Finding the pressure that gives B13N2 (R-3m) a chosen lattice parameter c

At which pressure does the lattice parameter c of B13N2 (R-3m) reach 12.31 Å? We allow a tolerance of 0.01 Å and find the answer with r2SCAN calculations in VASP. The settings available to us are limited to 0, 4, 8 and 16 GPa, so the search has to stay within these values.

We begin at 0 GPa. This first run gives 12.39 Å. Let us use what we know from physics. The current value is too high, and pressure usually shortens the lattice parameters. That points us toward 8 GPa, and the calculation gives 12.25 Å. A linear estimate from the last two runs puts the target at about 4.6 GPa. The nearest setting we can use is 4 GPa, which gives 12.32 Å. We have reached 12.31 Å within the tolerance, and the search ends here.